At what strain along [0001] under uniaxial stress does the volume per atom of Hg4Te2SeS (P3m1) reach 31.88 Å³, to within 0.01 Å³? We answer this with calculations using r2SCAN in VASP. Only the settings 0, +0.8, +1.6 and +2.4 % are open to calculation, so the search proceeds over this list alone.

Our first run is made at 0 %, and it gives 31.69 Å³. So far the value is too low. Since stretching a crystal usually gives it more volume, the next setting should lie on the side that corrects this, and we therefore try +0.8 %, which gives 31.78 Å³. If the last two results are joined by a straight line, the target falls at about +1.69 %. We calculate at +1.6 %, the available setting nearest to it, and get 31.88 Å³. The result is within the tolerance of the target, so we stop here, having made three runs.